Which of 10 crystals of two elements has a volume per atom of 22.19 Å³, within 1.00 Å³? We calculate the volume per atom one candidate at a time with rVV10 in the unnamed code.

The candidates and their known mean atomic mass are as follows.

| candidate | structure | mean atomic mass (u) |
|---|---|---|
| BN | P-6m2 | 12.4 |
| PbP | C2/m | 119.1 |
| Bi8Se9 | R-3m | 140.2 |
| BAs | Fmm2 | 42.9 |
| CrCl3 | R-3 | 39.6 |
| ZnO | P4/nmm | 40.7 |
| SnI2 | R-3m | 124.2 |
| Bi2Te3 | R-3m | 160.2 |
| WSe2 | Pmn2_1 | 113.9 |
| CuO | Cmce | 39.8 |

In earlier results for crystals of two elements, candidates with a higher mean atomic mass were mostly those with a larger volume per atom. This informs which one we try next.

Starting with BAs, we obtain a volume per atom of 19.37 Å³.

The value is too low, and WSe2, having a higher mean atomic mass of 113.9 u, is therefore examined. It gives 21.95 Å³.

This crystal is the one we were looking for, and the search ends here after two runs.